The question here is at which share of Ga replaced by Al the gap between filled and empty levels of GaS (R-3m) reaches 2.94 eV, within 0.01 eV. Calculations with DSH in the unnamed plane-wave code are used to answer it. Before these calculations, all structures were relaxed with HSE06+D3. Calculations are available only at the following settings: 0, 7.14, 12.5 and 25 %.

A first calculation at 12.5 % yields 2.92 eV. The value is below the target, but a single run does not show the direction, so we try 0 % next and obtain 2.96 eV. Drawing a straight line through the two most recent results, the target lies at roughly 6.2 %. At the nearest setting, 7.14 %, the result is 2.94 eV. This is close enough to 2.94 eV to end the search, which took three runs in total.